In this section I try to find which of 16 crystals that contain antimony has a bulk modulus of 73.56 GPa to within 4.00 GPa, calculating the bulk modulus of one candidate after another with PBEsol in VASP. Earlier calculations provide the volume per atom of all the candidates, and these values are collected in the following table.

| candidate | volume per atom (Å³) |
|---|---|
| Al3GaSb3P (Cm) | 26.710 |
| Nb4Fe3RuSb4 (P-43m) | 17.567 |
| GaInSbP (P4mm) | 23.755 |
| Sc4SbAs3 (Pm-3m) | 21.093 |
| Bi3Sb (Fm-3m) | 29.059 |
| In3SbP2 (Imm2) | 28.187 |
| AlIn3Sb4 (I-42m) | 33.192 |
| Ba2Mg4SbAs3 (Cm) | 27.707 |
| Al3In2SbAs4 (R3m) | 26.186 |
| Al3InSb3As (R3m) | 28.841 |
| GeSb2Te2Se2 (R-3m) | 26.020 |
| Cs2AgSbCl6 (Fm-3m) | 29.492 |
| NaSrSb (half-Heusler) | 36.110 |
| AlGa4Sb2As3 (R3m) | 25.159 |
| CsSbO3 (cubic perovskite) | 14.152 |
| Ga2BSbAs2 (I-4m2) | 21.126 |

Since earlier results for crystals that contain antimony show that a larger volume per atom generally comes with a lower bulk modulus, this was used as a guide in the search.

The search begins with Al3GaSb3P, for which the calculation gives 59.11 GPa. Since the result is too low, I chose a crystal with a smaller volume per atom next, namely AlGa4Sb2As3 (25.159 Å³), and it gives 60.14 GPa. The result is too low, which points to a smaller volume per atom. The next candidate is therefore GaInSbP, with a volume per atom of 23.755 Å³, and it gives 49.75 GPa. The value for GaInSbP moved away from the target instead of toward it, so the volume per atom is not the whole story, and further candidates were tried. Because the last result is too low, Sc4SbAs3 was taken next, as its volume per atom of 21.093 Å³ is smaller, and the calculation gives 85.24 GPa. From a linear estimate based on the last two results, the target lies at a volume per atom of about 21.969 Å³. I therefore chose Ga2BSbAs2, the nearest remaining candidate with 21.126 Å³, which gives 75.67 GPa. This value is sufficiently close to the target, so this crystal is the one the search was aiming for.